The task is to find, among 13 crystals of three elements, a crystal with an elastic constant C33 of 96.4 GPa to within 10.0 GPa. Each candidate is calculated in turn with PET-MAD-S 1.6 in UPET 0.3.1. The table below gives the volume per atom of each candidate, taken from earlier calculations.

```
candidate          volume per atom (Å³)
AlInS3 (P6_3/mmc)                  20.7
Zr2Nb3N5 (R-3m)                    11.3
Ti3WN4 (P-3m1)                      9.9
Pt4Bi7Sb (R3)                      25.5
Y2InAs3 (P-6m2)                    24.7
MgTiB4 (P6/mmm)                     8.9
Cd2PbF6 (I4/mmm)                   14.3
HfGeN2 (P4/mmm)                    11.6
NbCu6Mo (P-6m2)                    12.9
HfSiC2 (P-4m2)                     12.9
ZnCd2Se3 (I-4m2)                   26.7
Hg5Se4S (R3m)                      29.1
VInC2 (R3m)                        13.9
```

Since earlier results for crystals of three elements show a larger volume per atom mostly accompanying a lower elastic constant C33, the search among them relied on this tendency.

We begin with AlInS3, which gives 163.8 GPa. The value exceeds the target, so the next candidate has a larger volume per atom. This is Y2InAs3, with 24.7 Å³, and it gives 152.2 GPa. Since the result lies above the target, we turn to a crystal with a larger volume per atom, namely ZnCd2Se3 (26.7 Å³), which yields 71.0 GPa. A linear estimate from the last two results places the target near a volume per atom of 26.1 Å³, so we take Pt4Bi7Sb, the closest remaining candidate at 25.5 Å³, which yields 137.8 GPa. The guiding rule, applied to the results gathered so far, narrows the volume per atom of the wanted crystal to the range from 25.5 Å³ to 26.7 Å³. None of the candidates left to try falls within it, so the screening stops short of its aim, the nearest value being the 71.0 GPa found for ZnCd2Se3.